Which of the films that contain vanadium reaches a target density of states near the Fermi level

Among 11 films that contain vanadium, we look for a density of states near the Fermi level of 1.103 states/eV per atom within 0.020 states/eV per atom, computing each candidate with PBEsol in the unnamed plane-wave code. For each candidate, the mean nearest-neighbour distance is known from earlier calculations. The table lists these values.

```
candidate       crystal structure                    film  mean nearest-neighbour distance (Å)
VRh5Ir3(100)                    –  8 Å, Ir at the surface                                2.567
VW3(010)                     Cmmm                   6.7 Å                                2.635
V4Pd5(001)                      –  7 Å, Pd at the surface                                2.509
Nb5V2(100)                   C2/m                   9.3 Å                                2.545
V2In(100)                  I4/mmm                   7.9 Å                                2.522
V8Au(110)                  I4/mmm                  18.8 Å                                2.525
Ta2V3CN4(110)              I4/mmm                   6.3 Å                                2.008
VMo4Si2Ge(101)             I4/mcm                  10.8 Å                                2.515
VGe2(11-20)                P6_222                   6.3 Å                                2.524
V2CoRuGe2(100)             Pmn2_1                   9.4 Å                                2.326
ZrTiVN3(11-20)               P3m1                   9.1 Å                                2.010
```

For films that contain vanadium, earlier results link a larger mean nearest-neighbour distance with a higher density of states near the Fermi level in most cases. The next choice relies on this. The search opens with V8Au(110). Its density of states near the Fermi level is 1.227 states/eV per atom. Since the result is too high, we go to a smaller mean nearest-neighbour distance: V4Pd5(001), at 2.509 Å, gives 1.103 states/eV per atom. With its value inside the tolerance around the target of 1.103 states/eV per atom, this crystal completes the search after two runs.